**A crystal with the wanted longitudinal speed of sound among crystals that contain tantalum**

The question was which of 12 crystals that contain tantalum has a longitudinal speed of sound of 6.4 km/s, within 0.1 km/s. I calculated the longitudinal speed of sound one candidate at a time with SevenNet-l3i5 in SevenNet 0.13.0.

From calculations done before, the volume per atom of each candidate is as follows:

```
candidate,volume per atom (Å³)
LaTaN2F2 (Cmc2_1),15.053
NaLiTa2O6 (R32),11.626
ScTaPb2O6 (Amm2),14.222
Ba2TiTaO6 (P4/mmm),13.746
K2TaSbO6 (P4/mmm),13.033
TaMoC2 (P-3m1),11.353
ScTaS2 (P-3m1),16.379
TiTaSi2Ge2 (F222),15.477
Y3TaO7 (Cmmm),13.834
TiTaWC3 (Imm2),10.689
Ba2CaTa3O9 (P-3m1),13.753
TaNb3Zn2Ge4Sb2 (I4mm),18.475
```

To choose, I relied on what earlier results show for crystals that contain tantalum: where the volume per atom is larger, the longitudinal speed of sound is mostly lower.

1. I started with LaTaN2F2, which gave 4.1 km/s.
2. To bring the value up, I chose TiTaWC3, with a smaller volume per atom of 10.689 Å³, and it gave 6.5 km/s.

That matches the target of 6.4 km/s, so the search among the crystals ended here after two runs.